Among 9 crystals of space group P6_3mc, one with an elastic constant C13 of 44 GPa, within 1 GPa, is to be found. Candidates are calculated one by one with r2SCAN in GPAW 26.7.0. Earlier calculations give the volume per atom of each candidate, listed in the table below.

| candidate | volume per atom (Å³) |
|---|---|
| HgZnTe2 | 31.8 |
| NaSnP | 25.5 |
| HgCdTe2 | 35.3 |
| KSnP | 29.5 |
| SnC | 16.0 |
| KSnAs | 31.5 |
| ZnHgSe2 | 26.0 |
| KSnSb | 36.5 |
| ZnHgS2 | 22.6 |

Among crystals of space group P6_3mc, a larger volume per atom mostly goes with a lower elastic constant C13, according to earlier results. This helps us choose the next candidate. For the first candidate, KSnSb, we obtain an elastic constant C13 of 14 GPa. The value falls short, which points to a crystal with a smaller volume per atom. For ZnHgS2 (volume per atom 22.6 Å³) the calculation yields 48 GPa. Drawing a straight line through the last two points, we expect the target near a volume per atom of 24.2 Å³. The closest remaining candidate is NaSnP, at 25.5 Å³, which yields 16 GPa. After three runs, the search ends without finding the crystal. The rule we followed and the values already computed point to a volume per atom somewhere between 22.6 Å³ and 25.5 Å³. None of the remaining candidates lies in that window. Of all the results, that of ZnHgS2 came closest, at 48 GPa.